**Finding the strain along [111] under uniaxial stress that gives Ge (diamond) a prescribed volume per atom**

The question to be answered is at which strain along [111] under uniaxial stress the volume per atom of Ge (diamond) reaches 23.25 Å³, within 0.02 Å³. It is answered by calculations with PBEsol in GPAW. It is assumed that runs are possible at -1.6, -0.8, 0, +0.8 and +1.6 % and at no other settings.

The search is begun at -0.8 %, where 22.89 Å³ is found. The next setting is fixed by the observation that stretching a crystal usually gives it more volume. As the present value is too low, the run is made at +0.8 %. It gives 23.12 Å³. A straight line through the last two runs reaches the target at about +1.70 %. The nearest available setting is +1.6 %, which gives 23.25 Å³. This value is accepted, as it lies within the tolerance of the target.